The question addressed here is at which biaxial strain in the (010) plane the density of ScAlGaInN4 (Imma) comes to 6.19 g/cm³, allowing a deviation of 0.01 g/cm³. Calculations with PBEsol, run in VASP 6.6.1, are used to answer it. The settings available for runs are -1.6, -0.8, 0, +0.8 and +1.6 %, and each run uses exactly one of them.

The first run, at 0 %, gives 6.26 g/cm³. The result up to here was too high. Given that stretching a crystal usually lowers its density, the appropriate next setting was +1.6 %, and it gave 6.11 g/cm³. Drawing a straight line through the two most recent results puts the target at about +0.75 %. The closest setting that can be used is +0.8 %, which gives 6.19 g/cm³. With this the search was complete, since the result is within the tolerance.